### Which biaxial strain in the (001) plane gives SrTiNbSnO6 (F-43m) the in-plane stress we want?

At which biaxial strain in the (001) plane does the in-plane stress of SrTiNbSnO6 (F-43m) reach -5.8 GPa, within 0.6 GPa? We answer this with PET-OMAD-S calculations in UPET. In this exercise, calculations are limited to -1.5, -0.75, +0.75 and +1.5 %.

Starting at +1.5 %, we obtain 5.1 GPa. The current value is too high. We know that more stretching needs more tensile stress. That points to -0.75 % as the next setting, and it gives -2.9 GPa. From a straight line through the last two points, the target should lie near -1.57 %. The closest setting we can use is -1.5 %, and there the result is -6.0 GPa. The result is within the tolerance, and the search is finished after three runs.